The search covers 11 crystals of space group Cm. The goal is a minimum direct gap within 0.100 eV of 1.079 eV, computed with PBEsol in the unnamed plane-wave code for one candidate after another.

Known volumes per atom from earlier calculations, one per candidate:

| candidate | volume per atom (Å³) |
|---|---|
| Ga2In4As3P3 | 24.833 |
| AlBN2 | 8.641 |
| BaZr2PbO6 | 14.551 |
| CaInAgSe3 | 29.571 |
| LuAlGa2O6 | 11.767 |
| Al3Ga2InN6 | 11.532 |
| NbAl2SbO8 | 11.808 |
| Al6SbAsP4 | 22.094 |
| Al2In3SbAs4 | 27.128 |
| Al2InAsP2 | 22.730 |
| Sc3Al2InN6 | 10.462 |

The choice follows a trend from earlier results for crystals of space group Cm: where the volume per atom is larger, the minimum direct gap is mostly smaller.

The first candidate is Ga2In4As3P3, with a minimum direct gap of 0.171 eV. The last result is below the target, so Al6SbAsP4 follows, whose volume per atom of 22.094 Å³ is smaller. It yields 1.012 eV. This crystal is the one that was looked for, so the search ends after two runs.